Goal: the pressure at which the volume per atom of Ti2CS (P6_3/mmc) reaches 11.79 Å³, within 0.03 Å³. Calculations with PBEsol in the unnamed plane-wave code answer this. Only the settings -2, -1, 0, 0.3, 0.7, 1.5, 3, 5, 7.5 and 10 GPa are available for runs.

Starting at 0 GPa gives 12.09 Å³.

So far the result is too high, and pressure lowers the volume per atom. The search therefore moves to 5 GPa, giving 11.80 Å³. This is within tolerance of the target, so the search ends.